My target is a lattice parameter a of 4.422 Å for ZnCd3Te3Se (R3m), with a tolerance of 0.002 Å. I vary the pressure and calculate each setting with Stillinger-Weber in LAMMPS. For this question I am limited to the settings 0, 0.5, 1 and 1.5 GPa, and I cannot place runs between them.

At 0 GPa I get 4.436 Å.

The value so far was too high. Since pressure usually shortens the lattice parameters, I moved to 1 GPa, on the side this points to, and obtained 4.407 Å.

Fitting a line to the last two runs puts the target at about 0.48 GPa, so I went to 0.5 GPa as the nearest setting. It gives 4.422 Å.

This is within the tolerance, so I stopped the search after three runs.